**Which pressure gives ZnCd2PbSe4 (P3m1) the wanted minimum direct gap**

This section looks for the pressure at which the minimum direct gap of ZnCd2PbSe4 (P3m1) is 1.679 eV, within 0.009 eV. All runs use HSE06@PBE in GPAW. Structures used here come from an earlier relaxation with PBE. The accessible settings are limited to 0, 1.5, 3, 4.5 and 6 GPa, and no intermediate values can be run.

At 1.5 GPa, the first run gives 1.754 eV. To find the direction, a second run is made at 4.5 GPa, because the first value is too high. The result is 1.842 eV.

From a linear estimate through the last two runs, the target lies near -1.1 GPa. The run at 0 GPa, the closest available, gives 1.684 eV. This is within the tolerance of the target, and the search ends.